Calculations with PBE in GPAW, carried out for one candidate at a time, are used to find which of 9 phosphorus-doped crystals that contain selenium has a maximum gap near the Fermi level of 0.7 eV within 0.1 eV.

The table below lists the change in volume per atom of each candidate, taken from earlier calculations.

```
candidate	crystal structure	defect	change in volume (%)
GeSe2	I-42d	P-doped, cell of 24 atoms	-1.818
Sr2SeS	P4/mmm	P-doped, cell of 32 atoms	-0.202
Zn3Cd2Se2S3	R3m	P-doped, cell of 30 atoms	0.126
Ge3TeSeS	Cm	P-doped, cell of 24 atoms	-3.118
ZnSe	wurtzite	P-doped, +2% biaxial strain in the (0001) plane, cell of 36 atoms	-0.341
Pb2SeS	R-3m	P-doped, cell of 28 atoms	-1.791
Zn2TeSe	P3m1	P-doped, cell of 36 atoms	-0.868
Te2Se	C2	P-doped, cell of 27 atoms	-2.466
Ge2Se3S	C2	P-doped, +2% biaxial strain in the (100) plane, cell of 36 atoms	-0.285
```

Earlier calculations on phosphorus-doped crystals that contain selenium indicate that change in volume per atom and maximum gap near the Fermi level mostly rise together: a larger change in volume per atom usually accompanies a larger maximum gap near the Fermi level. The candidates are chosen accordingly.

For the first candidate, P-doped Zn3Cd2Se2S3, the calculation gives 1.0 eV. The value lies above the target. The search therefore moves to P-doped ZnSe, with a smaller change in volume per atom of -0.341 %, and obtains 1.1 eV. For P-doped ZnSe, the value departs from the target rather than approaching it. The change in volume per atom thus accounts for only part of the variation, and further candidates are needed. A result above the target calls for a crystal with a smaller change in volume per atom. The next candidate, P-doped Pb2SeS (-1.791 %), gives 0.3 eV. A straight line through the last two results places the target at a change in volume per atom of about -1.066 %. Of the remaining candidates, P-doped Zn2TeSe comes closest (-0.868 %) and gives 0.7 eV. The result matches the target of 0.7 eV within the tolerance, so this is the crystal that was looked for.